Using VASP 6.6.1 and r2SCAN, we search for the strain along [010] under uniaxial stress at which NbRh (Pmma) reaches a Fermi velocity of 4.40 ×10⁵ m/s within 0.02 ×10⁵ m/s. Calculations are available only at the following settings: -2, -1, 0, +1 and +2 %.

We begin at -1 % and obtain 4.30 ×10⁵ m/s.

So far the value is below the target. A second point at +1 % gives 4.09 ×10⁵ m/s.

From a linear estimate based on the last two results, the target lies near -2.0 %. At -2 %, the closest setting, the result is 4.39 ×10⁵ m/s.

Here the result meets the target within the tolerance, and the search is complete after three runs.